Among 11 crystals of space group Cm, I look for one with a shear modulus of 25.8 GPa, within 1.0 GPa, calculating one candidate at a time with SevenNet-l3i5+D3(BJ) in SevenNet.

The formation energy of each candidate is known from earlier calculations and appears in the table below.

```
candidate	formation energy (eV/atom)
SiGe2Sn3N8	-0.1363
Mo4Te3SeS4	-0.6529
Y3AlGa2N6	-1.1172
Mg5Zn3TeSeS6	-1.1269
Al2GaIn3Sb6	-0.0495
AlInS3	-0.8853
In4TeSeS2	-0.4870
NaLi7O4	-1.8403
MgZn4CdO6	-1.5747
In2SiGeO7	-1.9997
Bi2Sb2TeSe3S2	-0.3460
```

I let earlier results for crystals of space group Cm guide the choice. In those, the shear modulus is mostly lower where the formation energy is higher.

For In4TeSeS2, the first candidate, the shear modulus comes out at 11.1 GPa. Too low, so I move to a lower formation energy. AlInS3 has -0.8853 eV/atom and comes out at 26.0 GPa. This lies within the tolerance, so the search ends with this crystal after two runs.